Target mean nearest-neighbour distance for Na4Tl3Cd (P-4m2) through adjustment of the biaxial strain in the (100) plane

The question here is at which biaxial strain in the (100) plane the mean nearest-neighbour distance of Na4Tl3Cd (P-4m2) reaches 3.20 Å, within 0.01 Å. We answer it with PBE calculations in VASP 6.6.1. Keep in mind that calculations can be run only at -3, -2, -1 and 0 %, so the answer has to be one of these settings.

Our starting point is 0 %, which gives 3.27 Å. The result so far is too high, and stretching a crystal usually moves its atoms apart. On that basis the search continues with −1 %, which returns 3.24 Å. A straight line through the last two runs reaches the target at about −2.3 %. The nearest available setting is −2 %, which gives 3.20 Å. This meets the target of 3.20 Å within the tolerance, so no further runs are needed.